Calculations with BEEF-vdW in VASP are performed on one candidate at a time to find which of 9 crystals that contain oxygen has an effective electron mass of 0.92 mₑ, within 0.10 mₑ. The crystal structures had previously been relaxed with HSE06. For each candidate, the band gap obtained in earlier calculations is given in the table below.

```
candidate           band gap (eV)
La2MgHfO6 (R-3)               4.1
LaBiTeO2 (I4mm)               0.9
SiO2 (P6_3/mmc)               4.9
TiO2 (P6_3/mmc)               3.4
Ti3SiO8 (P3m1)                3.4
TiSiO4 (P6_3mc)               4.1
Ag2HgSiSe3O (Cm)              0.3
Ba3MoO6 (C2/m)                2.1
Ag2HgSiTe2SeO (Cm)            0.4
```

The choice of candidates was guided by earlier results for crystals that contain oxygen, according to which those with a larger band gap mostly show a larger effective electron mass.

The first candidate is Ag2HgSiSe3O, for which an effective electron mass of 0.14 mₑ is obtained.

To raise the result, a crystal with a larger band gap is selected: Ag2HgSiTe2SeO (0.4 eV). Its calculation yields 0.13 mₑ.

For Ag2HgSiTe2SeO, the result departs from the target rather than approaching it, which shows that the band gap does not fully determine the outcome. The search proceeds. To raise the result, a crystal with a larger band gap is selected: Ba3MoO6 (2.1 eV). Its calculation yields 0.87 mₑ.

The target of 0.92 mₑ is reached within the tolerance, and the search was completed after three runs with this crystal.